Search among 12 crystals of three elements for one with a Debye temperature of 737.07 K, with a tolerance of 20.00 K. The Debye temperature of each candidate is calculated in turn, with PET-MAD-S 1.6 in UPET. Previous calculations give these mean nearest-neighbour distances for the candidates.

<table>
<tr><th>candidate</th><th>mean nearest-neighbour distance (Å)</th></tr>
<tr><td>Ta2VB6 (R-3m)</td><td>1.9498</td></tr>
<tr><td>Ti4CN2 (I-4m2)</td><td>2.0819</td></tr>
<tr><td>CaZnCu4 (Cmmm)</td><td>2.5627</td></tr>
<tr><td>Al4GaAs5 (I-4)</td><td>2.4583</td></tr>
<tr><td>W3P2N (R32)</td><td>2.3341</td></tr>
<tr><td>CsRbF2 (R-3m)</td><td>2.8777</td></tr>
<tr><td>TaV2B6 (R-3m)</td><td>1.9334</td></tr>
<tr><td>CdAuSn2 (P-3m1)</td><td>2.8509</td></tr>
<tr><td>YGaN2 (R-3m)</td><td>2.2545</td></tr>
<tr><td>Si5PbC6 (Cm)</td><td>1.9089</td></tr>
<tr><td>HfNF (P-1)</td><td>2.0566</td></tr>
<tr><td>Ca3PbF8 (Pm-3m)</td><td>2.3984</td></tr>
</table>

Within crystals of three elements, earlier results mostly pair a larger mean nearest-neighbour distance with a lower Debye temperature. The selection follows this. Starting with Ca3PbF8, the result is 390.03 K. Since this falls short, a candidate with a smaller mean nearest-neighbour distance is chosen: TaV2B6 (1.9334 Å), which returns 875.18 K. The linear estimate from the last two results is a mean nearest-neighbour distance of about 2.0658 Å. Of the crystals left, HfNF, at 2.0566 Å, is nearest, and it gives 326.09 K. A linear estimate from the last two results places the target near a mean nearest-neighbour distance of 1.9644 Å. The closest remaining candidate is Ta2VB6 (1.9498 Å), which gives 740.58 K. That matches the target within tolerance, and the search ends with this crystal.